## Screening crystals that contain gallium by effective electron mass

We have 9 crystals that contain gallium and want one whose effective electron mass is 0.370 mₑ, give or take 0.010 mₑ. We calculate the effective electron mass for one candidate after another with HSE06 in the unnamed plane-wave code.

From earlier calculations we already have the band gap of each candidate, and we put them in a table.

| candidate | band gap (eV) |
|---|---|
| Ga4C3 (R-3m) | 1.1 |
| LiGa3As2Se2 (P-4m2) | 1.6 |
| GaAg2BSe3S (P1) | 2.1 |
| Ga6As5N (P31m) | 0.5 |
| Ga3In2P5 (R3m) | 1.6 |
| GaAgHg2Te4 (I-42m) | 0.6 |
| CaMgGaAgSe4 (I-4) | 2.4 |
| GdGaO3 (C2/m) | 4.7 |
| AgGaS2 (P3m1) | 1.8 |

For crystals that contain gallium, earlier results tell us something useful: when the band gap is larger, the effective electron mass is mostly larger too. So we let the band gap steer the search.

Our first calculation, for GaAg2BSe3S, gives an effective electron mass of 0.159 mₑ.

That is too low, so we pick a crystal with a larger band gap: GdGaO3, at 4.7 eV, which gives 0.375 mₑ.

Here we find it: this is the crystal we are after.